## Search over share of In replaced by Ti for a given formation energy of In2O3 (R-3c)

For In2O3 (R-3c), we look for the share of In replaced by Ti at which the formation energy equals -2.1121 eV/atom within a tolerance of 0.0700 eV/atom. The answer is found by running PBE calculations in Quantum ESPRESSO at several settings. The settings available for runs are 0, 25, 50, 75 and 100 %, and each run uses exactly one of them.

The first run, at 100 %, gives -2.8953 eV/atom.

The search began at one end of the settings, where the result turned out too low. Only one direction was left open after that, and the following run, at 75 %, gave -2.4682 eV/atom.

According to a linear estimate based on the last two runs, the target is reached at about 54 %. The nearest available setting is 50 %, where the result is -2.1346 eV/atom.

With this the search was complete, since the result is within the tolerance.